The strain normal to the plane of VW2N3 (R32) as a function of biaxial strain in the (0001) plane, and where it hits the target

Target: a strain normal to the plane of 1.18 % for VW2N3 (R32), with a tolerance of 0.20 %. The setting to vary is the biaxial strain in the (0001) plane, and the calculations use PET-OMat-S in UPET 0.3.1. Only the settings -2.4, -1.2, +1.2 and +2.4 % are available, so the search is limited to these values.

We start at -1.2 % and get 0.74 %.

The current value is too low. From physics, a crystal that is stretched in a plane usually gets thinner across it. That points us to -2.4 %, and the run gives 1.51 %.

The search stops here. The results for -2.4 % and -1.2 %, adjacent settings, enclose the target of 1.18 %, but neither is close enough. We record -2.4 %, with 1.51 %, as the closest, and estimate by linear interpolation that the target would be reached at about -1.9 %.